## A search by density among crystals that contain sulfur

Search among 8 crystals that contain sulfur for a density of 4.364 g/cm³, within 0.100 g/cm³. Each density is calculated separately, with PBE+D3(BJ) in Quantum ESPRESSO 7.5.

The mean atomic mass of each candidate is already known:

```json
[
  {"candidate": "GaInSeS", "structure": "Cm", "mean atomic mass (u)": 74},
  {"candidate": "Li2Ag4S3", "structure": "P-3m1", "mean atomic mass (u)": 60},
  {"candidate": "Ga4SeS3", "structure": "P3m1", "mean atomic mass (u)": 57},
  {"candidate": "Bi2Sb2TeSe4S", "structure": "Cm", "mean atomic mass (u)": 114},
  {"candidate": "NaHS", "structure": "R3m", "mean atomic mass (u)": 19},
  {"candidate": "MgS", "structure": "rock salt", "mean atomic mass (u)": 28},
  {"candidate": "Cd2SeS", "structure": "P-4m2", "mean atomic mass (u)": 84},
  {"candidate": "SiSeS", "structure": "Ima2", "mean atomic mass (u)": 46}
]
```

Earlier data on crystals that contain sulfur help here. Those with a higher mean atomic mass tend to have a higher density. So the mean atomic mass points to the next candidate.

1. For NaHS, the first candidate, the calculation gives 1.901 g/cm³.
2. The value falls short. The choice moves to a higher mean atomic mass: Li2Ag4S3, at 60 u. It gives 5.800 g/cm³.
3. The last two results define a straight line. It meets the target near a mean atomic mass of 45 u. Closest left: SiSeS, at 46 u, giving 3.017 g/cm³.
4. Draw a straight line through the last two results. The target falls at a mean atomic mass of roughly 53 u. Next: Ga4SeS3, with 57 u. It gives 4.254 g/cm³.

After four runs, no crystal was found. The wanted crystal should have a mean atomic mass from 57 u to 60 u. This follows from the results and from the rule that guided the search. None of the remaining candidates falls in that window. The nearest value came from Ga4SeS3: 4.254 g/cm³.